Search over biaxial strain in the (001) plane for the density of GeO2 (rutile)

Question: at which biaxial strain in the (001) plane does the density of GeO2 (rutile) reach 6.134 g/cm³, within 0.006 g/cm³? The answer is obtained from PBEsol+D3(BJ) calculations in GPAW. Calculations are available only at 0, +0.5, +1 and +1.5 %.

The first run, at 0 %, gives 6.178 g/cm³. It is known that stretching a crystal usually lowers its density. As the value so far is too high, the search continued with +1 %. The result was 6.094 g/cm³. A straight line through the last two results puts the target near +0.52 %. At +0.5 %, the nearest setting available, the value is 6.136 g/cm³. This meets the target within the tolerance. No further runs were made.